# Setting the lattice parameter c of Zn2SeS (P-4m2): a search over share of S replaced by Te

Target: a lattice parameter c of 5.54 Å for Zn2SeS (P-4m2), within 0.02 Å. Variable: share of S replaced by Te. Method: PET-OMAD-S+D3(BJ) in UPET 0.3.1. Runs are available only at 0, 33.3, 66.7 and 100 %.

First run, at 100 %: 5.77 Å. Run one sat at the edge of the available settings and came out too high. With one side left to search, 33.3 % is next. Result: 5.55 Å. The target is 5.54 Å, and this result is within tolerance. The search ends after two runs.